This part asks at which biaxial strain in the (100) plane the density of Zn5CdSe3S3 (Cm) comes to 5.15 g/cm³, with a tolerance of 0.02 g/cm³. To answer this, calculations were run with LDA in VASP 6.6.1. No settings other than -1.5, 0, +1.5 and +3 % can be used in the calculations.

A first run is made at -1.5 %, and it gives 5.20 g/cm³.

The current result is too high. From physics it is known that stretching a crystal usually lowers its density. Following this, the next run used +1.5 % and gave 5.00 g/cm³.

With the target between the results for -1.5 % and +1.5 %, the setting 0 % is tried next. It gives 5.09 g/cm³.

No setting gives a result within the tolerance. The settings -1.5 % and 0 % are next to each other, and the target of 5.15 g/cm³ falls between their results. Of the two, -1.5 % comes closest with 5.20 g/cm³, and a linear interpolation places the target at roughly -0.8 %.